Locating the pressure at which SiC (R3m) attains a given volume per atom

We sought the pressure at which the volume per atom of SiC (R3m) reaches 10.13 Å³ to within 0.01 Å³, using LDA calculations in SIESTA. Runs are available at 0, 1.5, 3 and 6 GPa and at no other settings.

The search started at 0 GPa, where the value obtained was 10.26 Å³. The value obtained so far was too high. Since pressure lowers the volume per atom, the next run used 1.5 GPa, which gave 10.19 Å³. A linear estimate based on the last two runs places the target near 2.8 GPa. We therefore calculated at 3 GPa, the closest available setting, and obtained 10.13 Å³. With this value inside the tolerance, the search was concluded.

The following table gathers every run mentioned in this section, arranged in the order in which each was made.

```json
[
  {"pressure (GPa)": 0, "volume per atom (Å³)": 10.26},
  {"pressure (GPa)": 1.5, "volume per atom (Å³)": 10.19},
  {"pressure (GPa)": 3, "volume per atom (Å³)": 10.13}
]
```